# Choice of biaxial strain in the (0001) plane for a target mean nearest-neighbour distance of La2SnPbO6 (R-3)

Runs with LDA in CP2K determine at which biaxial strain in the (0001) plane the mean nearest-neighbour distance of La2SnPbO6 (R-3) comes to 2.1766 Å, within 0.0020 Å. The available settings are limited to -1, 0, +1 and +2 %.

The run at 0 % comes first and gives 2.1538 Å. The current value is too low, and stretching a crystal usually moves its atoms apart. The search therefore moves to +2 %, which yields 2.1769 Å. This is within tolerance of the target, 2.1766 Å, and the search ends after two runs. Exactly 2.1766 Å corresponds, by interpolation, to about +1.97 %.